Target: a strain normal to the plane of 1.53 % for MgScS2I (I-4m2), give or take 0.20 %. The setting to find is the biaxial strain in the (001) plane. Calculations are done with PBEsol in Quantum ESPRESSO. The available settings are -1.5, -0.75, +0.75 and +1.5 %. There are no runs at any other setting.

Starting point: +0.75 %, which gives −0.81 %. Current value: too low. The physics says that a crystal that is stretched in a plane usually gets thinner across it, so the next setting is −0.75 %, and it yields 0.80 %. A linear estimate from the last two runs gives about −1.43 %. The closest available setting is −1.5 %, and it gives 1.59 %. That is close enough to 1.53 %, within the tolerance, so the search ends after three runs.